## Mean nearest-neighbour distance as a selection criterion for crystals of space group P-6m2

Among 9 crystals of space group P-6m2, the one with a mean nearest-neighbour distance of 2.4620 Å, within 0.0400 Å, is sought. The mean nearest-neighbour distance is calculated with LDA in the unnamed plane-wave code for one candidate at a time. Known values of the mean atomic mass for the candidates are collected in the table below.

\begin{tabular}{lr}
\hline
candidate & mean atomic mass (u) \\
\hline
Ga2IN & 70.1 \\
AlB3N4 & 14.4 \\
AlB5N6 & 13.8 \\
Cr3Co3Ir2 & 89.7 \\
NbSbTe4 & 120.8 \\
NbW2MoSe4S4 & 83.4 \\
SnSiO4 & 35.1 \\
TaMo2SnSe8 & 93.6 \\
B2AsN & 27.6 \\
\hline
\end{tabular}

For crystals of space group P-6m2, it is known from earlier results that a higher mean atomic mass is mostly accompanied by a larger mean nearest-neighbour distance. This trend is used to select the next candidate. A first calculation is made for NbSbTe4, yielding 2.8890 Å. This result is above the target, so a crystal with a lower mean atomic mass is taken next: Cr3Co3Ir2, whose mean atomic mass is 89.7 u. It gives 2.4582 Å. The target is thereby met within the tolerance, and this crystal is taken as the one looked for.